Among 12 crystals of space group I-4m2 that contain sulfur, I'm looking for one whose band gap comes to 0.500 eV, within 0.100 eV. Method: PBEsol in Quantum ESPRESSO, one candidate per run. Earlier calculations give the formation energy of every candidate, listed below.

| candidate | formation energy (eV/atom) |
|---|---|
| Be4CdS5 | -0.967 |
| Y2MoGeS8 | -1.030 |
| Zn2CdS3 | -0.745 |
| Be5SeS4 | -1.044 |
| In2MoGeS8 | -0.242 |
| Hg3Pb2S5 | -0.214 |
| Al2CuAsS2 | -0.665 |
| Be2Cd3Se4S | -0.609 |
| Hg7Se2S5 | -0.180 |
| Cd2PbS3 | -0.491 |
| Mg5SeS4 | -1.375 |
| LiZnAgS2 | -0.480 |

Among crystals of space group I-4m2 that contain sulfur, a higher formation energy has mostly gone with a smaller band gap in earlier results, so the search uses that as a guide.

In2MoGeS8 goes first and comes out at 0.000 eV. The result is below the target, so the next candidate should have a lower formation energy. LiZnAgS2 has -0.480 eV/atom and comes out at 0.487 eV. So this crystal is the one, and no further candidates need checking.